We search 12 crystals of three elements for one with an electronic permittivity of 4.3. A deviation of up to 0.1 is accepted. Each candidate is calculated in turn with r2SCAN in the unnamed code. The minimum direct gap of every candidate is known from earlier calculations. It is shown below.

```
candidate          minimum direct gap (eV)
In2TeS (Pmn2_1)                       1.59
NbBiO4 (P2/c)                         2.55
Sc2GaN3 (Cmc2_1)                      1.41
ScGa5N6 (R3)                          2.64
ZrTiO4 (I-4m2)                        2.93
ScNbO4 (P2/c)                         4.04
Ba2SiO4 (I4/mmm)                      3.69
MgZn3S4 (P-43m)                       2.94
ScTlS2 (P6_3/mmc)                     1.98
ScInO3 (P6_3/mmc)                     2.96
GaCuO2 (P6_3/mmc)                     2.19
HfGeO4 (I4_1/a)                       5.14
```

Among crystals of three elements, a larger minimum direct gap mostly goes with a lower electronic permittivity. Earlier results show this. We use it to choose the next candidate.

Ba2SiO4 is the first candidate. It gives an electronic permittivity of 3.9. The value lies below the target. So the next candidate should have a smaller minimum direct gap. We take MgZn3S4, whose minimum direct gap is 2.94 eV. The result is 5.0. The value lies above the target. So the next candidate should have a larger minimum direct gap. We take ScInO3, whose minimum direct gap is 2.96 eV. The result is 4.3. This is within the tolerance of the target. This crystal is the one we were looking for.